### Finding a crystal with a chosen minimum direct gap among crystals that contain aluminium

There are 12 crystals that contain aluminium to choose from. The target is a minimum direct gap of 3.59 eV, with a tolerance of 0.20 eV. The candidates are calculated one after another with r2SCANh in the unnamed plane-wave code. A relaxation with PBE was done first. The calculations here use the resulting structures.

Each candidate has a known mean atomic mass. These values are given below.

```
candidate            mean atomic mass (u)
AlIn3Sb2P2 (Amm2)                      85
TaAlO4 (Cmc2_1)                        45
GaAlN2 (Cm)                            31
ScAlN2 (R-3m)                          25
AlInCu2O4 (P-3m1)                      42
Ti2AlPt2P (R3m)                        91
AlInCu2S4 (P-3m1)                      50
LuSc3Al2Ga2O12 (R3)                    35
Ti2AlNi2P (R3m)                        45
YSc3AlN5 (R3m)                         32
Ti2AlPd2P (R3m)                        61
Sc3AlN4 (C2/m)                         27
```

The choice of candidate follows earlier results. For crystals that contain aluminium, the minimum direct gap mostly falls as the mean atomic mass rises.

1. For the first run, I chose Ti2AlPd2P. Its calculated minimum direct gap is 1.12 eV.
2. The last result is below the target. So I looked for a lower mean atomic mass. Sc3AlN4 has a mean atomic mass of 27 u and gives 2.42 eV.
3. This is too low. The next choice is ScAlN2, which has a lower mean atomic mass of 25 u. Its result is 3.80 eV.

After three runs, no matching crystal was found. The search rule and the earlier results set the expected mean atomic mass between 25 u and 27 u. However, no untried candidate has a mean atomic mass in this interval. The nearest result belongs to ScAlN2, with a value of 3.80 eV.